## Biaxial strain in the (0001) plane required for a given minimum direct gap of Si3Ge3N8 (R3)

For Si3Ge3N8 (R3), the biaxial strain in the (0001) plane was sought at which the minimum direct gap equals 3.24 eV to within 0.01 eV, using Quantum ESPRESSO 7.5 with PBEsol. Runs can be carried out at -3.6, -2.4, -1.2 and 0 % and at no other settings.

At 0 %, the first calculation yielded 2.97 eV. A value that was too low was obtained with the first run, which used an extreme setting. Settings on one side only are left to be tried. -1.2 % was run next and yielded 3.13 eV.

A straight line through the last two runs reaches the target at about -2.0 %. The nearest available setting, -2.4 %, gave 3.22 eV. Since the target was approached but not reached, the setting was taken further to -3.6 %, where 3.24 eV was obtained. This lies within the tolerance, and the search was completed.